Using WC in GPAW 26.7.0, we calculate the maximum zone-centre phonon frequency without LO shift of 8 crystals of space group P3m1 one by one until one reaches 429.4 cm⁻¹ within 10.0 cm⁻¹. Earlier calculations have already provided the mean nearest-neighbour distance of every candidate:

| candidate | mean nearest-neighbour distance (Å) |
|---|---|
| Al3As2P | 2.41 |
| ScInO3 | 2.11 |
| HgZnTe2 | 2.68 |
| Al3AsP2 | 2.38 |
| ZnBeS2 | 2.16 |
| AlGaSbP | 2.45 |
| BaGaGeH | 2.16 |
| AlGaBiSb | 2.69 |

Among crystals of space group P3m1, a larger mean nearest-neighbour distance has mostly gone with a lower maximum zone-centre phonon frequency without LO shift in earlier results, and the choice follows this. Starting with AlGaBiSb, we obtain a maximum zone-centre phonon frequency without LO shift of 310.7 cm⁻¹. Below target. The next candidate, AlGaSbP, has a smaller mean nearest-neighbour distance of 2.45 Å and gives 417.0 cm⁻¹. A straight line through the last two results meets the target at a mean nearest-neighbour distance of about 2.42 Å, so we calculate Al3As2P, the nearest remaining at 2.41 Å, and get 426.4 cm⁻¹. This crystal fits the target within tolerance, so the search stops here.